Searching films with (010) faces for a given electron affinity

There are 14 films with (010) faces to choose from, and the goal is an electron affinity of 4.272 eV within 0.050 eV. Candidates are calculated in turn with LDA in SIESTA. For each candidate, the band gap from earlier calculations is as follows.

| candidate | crystal structure | film | band gap (eV) |
|---|---|---|---|
| Zn2CdHg3Te6(010) | Cm | 20.1 Å | 0.82 |
| Ga3AsP2(010) | Imm2 | 17.5 Å | 0.81 |
| SnS(010) | Pnma | 4.0 Å | 1.17 |
| K2SCl2O5(010) | – | 11 Å, S at the surface | 3.32 |
| LiGaO2(010) | Pna2_1 | 9.6 Å | 2.85 |
| SnSiO4(010) | Cmmm | 6.4 Å | 1.52 |
| ZnCd2Te2S(010) | Imm2 | 6.5 Å | 1.03 |
| ZrHf3O8(010) | Cmmm | 6.9 Å | 3.67 |
| Zn2SeS(010) | Pmc2_1 | 13.7 Å | 1.87 |
| PdS2(010) | Pbca | 5.6 Å | 0.57 |
| SrW2O6(010) | C2/m | 8.8 Å | 1.47 |
| ZrHfO4(010) | Pc | 5.0 Å | 3.44 |
| Zr2SnO6(010) | – | 8 Å, Sn at the surface | 1.59 |
| GaAlAs2(010) | Cm | 11.9 Å | 1.36 |

For films with (010) faces, earlier results link a larger band gap to a smaller electron affinity in most cases. This is used to pick the next candidate. I started with Ga3AsP2(010) and got an electron affinity of 4.375 eV. The result is above the target, so I moved to a crystal with a larger band gap, namely Zn2CdHg3Te6(010) at 0.82 eV. It gives 4.255 eV. That matches the target within the tolerance, so the search stops with this crystal.